At which pressure the mean nearest-neighbour distance of NbMoN2 (P3m1) reaches 1.9539 Å, within 0.0010 Å, is determined below by a series of PET-MAD-S 1.6 calculations in UPET. The available runs are restricted to the settings 0, 4, 8 and 12 GPa.

Starting at 0 GPa, the calculation returns 1.9632 Å. It is known that pressure usually brings the atoms closer together. With the present value too high, the appropriate next setting is 8 GPa, and it gives 1.9462 Å. A straight line through the last two runs reaches the target at about 4.4 GPa. The nearest available setting is 4 GPa, which gives 1.9543 Å. This meets the target within the tolerance, and the search is concluded.

The following table summarises every run in the order in which it was carried out.

| pressure (GPa) | mean nearest-neighbour distance (Å) |
|---|---|
| 0 | 1.9632 |
| 8 | 1.9462 |
| 4 | 1.9543 |